Using PBE+D3(BJ) in GPAW 26.7.0, we looked for the pressure at which the density of WMoTe2Se2 (P3m1) comes to 9.18 g/cm³, allowing a deviation of 0.04 g/cm³. The available runs are restricted to 0, 1.5, 3 and 4.5 GPa, and intermediate settings were not computed.

Starting at 1.5 GPa, we obtain 9.06 g/cm³. It is known that pressure raises the density. As the value so far is too low, the search turned to 3 GPa, where the result was 9.26 g/cm³. Between the neighbouring settings 1.5 GPa and 3 GPa the result crosses the target of 9.18 g/cm³, but neither lies within the tolerance, so no available setting fits. Of the two, 3 GPa comes closest with 9.26 g/cm³, and a linear estimate puts the target at about 2.4 GPa.